**Screening crystals that contain aluminium for a target density**

The goal is a crystal with a density of 4.2 g/cm³, within 0.3 g/cm³, from a pool of 10 crystals that contain aluminium. Calculations with PBEsol, run in Quantum ESPRESSO, check the candidates one by one. What is known in advance is the mean atomic mass of each candidate, given in the following table.

```
candidate   structure  mean atomic mass (u)
TaAlCoCu         Pmm2                 82.60
MnAlMo           I4mm                 59.29
BaAlGaO3F2      P-62c                 40.00
Ti3Al8Mo         Imm2                 37.95
LaYAl2O6         Imm2                 37.78
AlAgRe2        P4/mmm                126.82
ScAlCdCu        F-43m                 61.97
TiAl             Pmmm                 37.42
AlGa2InAs4       Amm2                 72.62
Al2In2AsP3       Pmm2                 56.43
```

Earlier results for crystals that contain aluminium show that those with a higher mean atomic mass mostly have a higher density. This guides the choice of the next candidate.

We begin with BaAlGaO3F2. Its density comes out as 5.1 g/cm³.

The result is too high. Aiming lower, we pick a candidate with a lower mean atomic mass, namely TiAl with 37.42 u, and obtain 3.8 g/cm³.

The value is below the target, so the next choice is Ti3Al8Mo, with a higher mean atomic mass of 37.95 u, and it gives 4.1 g/cm³.

That matches the target of 4.2 g/cm³ within the tolerance, so the search ends with this crystal.